This part of the data set asks at which shear strain between [010] and [100] the maximum zone-centre phonon frequency without LO shift of Si3GeO8 (Immm) reaches 1040.81 cm⁻¹, within 0.60 cm⁻¹. The answer comes from calculations with rigid-ion Morse in LAMMPS 22 Jul 2025. Within this data set, results can only be looked up at 0, +2.25, +4.5 and +6.75 %.

The search starts at 0 %, where the result is 1035.44 cm⁻¹. The search started at one end of the available settings. That first value is too low, so the remaining candidates all lie on one side, and +4.5 % comes next. Its result is 1040.39 cm⁻¹. That lies close enough to the target of 1040.81 cm⁻¹, so no further runs are needed.